**Locating a target value of formation energy among crystals that contain gallium**

We sought, among 12 crystals that contain gallium, a crystal with a formation energy of −1.40 eV/atom, within 0.04 eV/atom. The formation energy was calculated for one candidate at a time with rev-vdW-DF2 in CP2K.

The table below gives the volume per atom of each candidate, taken from earlier calculations.

| candidate | structure | volume per atom (Å³) |
|---|---|---|
| GaGe2SbSe5 | P3m1 | 24.105 |
| Sc6Al3GaIn2N12 | P-1 | 10.832 |
| GaCuS2 | I-42d | 19.105 |
| Nb3AlGa2N8 | Pm | 13.938 |
| Al4GaInAs6 | C222 | 24.496 |
| Ga2AsBr | Pmn2_1 | 29.277 |
| AlGaInN3 | P2_1 | 12.606 |
| NbGaTe2Se2 | P-6m2 | 24.867 |
| GaPbTe | R-3m | 33.483 |
| Sc2Al2GaN5 | C2/m | 9.938 |
| AlGaTeSe2 | R3m | 23.936 |
| AlGaIn2Te4 | P3m1 | 34.328 |

The choice of the next candidate draws on earlier results for crystals that contain gallium, in which a larger volume per atom was mostly accompanied by a higher formation energy. Starting with Al4GaInAs6, the calculated formation energy is −0.43 eV/atom. This is too high, so a crystal with a smaller volume per atom was chosen next: Sc2Al2GaN5, with a volume per atom of 9.938 Å³. It gives −1.42 eV/atom. The calculation for Sc2Al2GaN5 yields −1.42 eV/atom, satisfying the target. This concluded the search after two runs.